Objective: the biaxial strain in the (010) plane at which Ti3GeO8 (Cmmm) has a mean nearest-neighbour distance of 1.9229 Å, to within 0.0030 Å. Method: MACE-MPA-0 as implemented in MACE. Calculations are available only at the following settings: -2.4, -1.2, 0, +1.2 and +2.4 %.

The first run, at 0 %, gives 1.9387 Å. The result so far is too high. Given that stretching a crystal usually moves its atoms apart, -2.4 % is chosen next and yields 1.9060 Å. A straight line through the last two runs reaches the target at about -1.2 %. The nearest available setting, -1.2 %, gives 1.9236 Å. The target of 1.9229 Å is thus reached within tolerance after three runs.